Finding the pressure that gives CaSn2PbO6 (Pmm2) a chosen minimum direct gap

For CaSn2PbO6 (Pmm2), the minimum direct gap should reach 2.6 eV, within 0.1 eV. The pressure needed is found with PBEsol in GPAW. The choice is limited to 0, 3, 6 and 12 GPa, since runs are possible only there.

The first result, at 0 GPa, is 2.3 eV. Too low at the end of the range: the first run leaves only one side to search. Running 3 GPa next gives 2.6 eV. That is close enough to 2.6 eV. The search needed two runs in all.